This section looks for a crystal among 12 point defects in crystals that contain antimony whose defect formation energy is 0.326 eV, give or take 0.060 eV. Candidates are calculated one by one with PBE+D3(BJ) in VASP 6.6.1.

The table below summarizes what earlier calculations give for the outward shift of the neighbours of each candidate.

| candidate | crystal structure | defect | mean outward shift of neighbours (Å) |
|---|---|---|---|
| BiSbTeSe2 | R3m | Te-on-Bi antisite, cell of 35 atoms | −0.067 |
| Sb6Te5Se4 | Cm | Te-on-Se antisite (site 2 of 4), cell of 30 atoms | 0.093 |
| BiSb3Te5S | Cm | Te vacancy (site 1 of 5), cell of 29 atoms | −0.236 |
| ScSbTeSe2 | R3m | Te-on-Se antisite (next to 6 Sb), cell of 30 atoms | 0.086 |
| Bi3SbTe6 | R3m | Te vacancy (site 5 of 6), cell of 29 atoms | −0.153 |
| Sb4Te3Se3 | C2/m | Sb vacancy (next to 2 Se and 4 Te), cell of 29 atoms | 0.004 |
| Sb6Te8Se | Cm | Se-on-Sb antisite (site 2 of 4), cell of 30 atoms | 0.027 |
| SbSBr | Pnma | S-on-Br antisite, cell of 24 atoms | −0.176 |
| BiSbS3 | Cm | S vacancy (next to 2 Sb), cell of 29 atoms | −0.121 |
| BiSb3Te5Se | R3m | Sb-on-Te antisite (site 2 of 5), cell of 30 atoms | −0.114 |
| BiSbTe2Se | R3m | Te vacancy (site 2 of 4), cell of 29 atoms | −0.163 |
| Sb2Te2S | P1 | Te-on-S antisite (site 1 of 3), cell of 30 atoms | 0.073 |

The choice is guided by earlier results for point defects in crystals that contain antimony: those whose outward shift of the neighbours is larger mostly have a defect formation energy that is lower. The search opens with the Se-on-Sb antisite in Sb6Te8Se, and its defect formation energy is 0.996 eV. With the result above the target, we try the Te-on-Se antisite in Sb6Te5Se4, whose outward shift of the neighbours of 0.093 Å is larger. Its result is 0.335 eV. So this crystal is the one sought, found in two runs.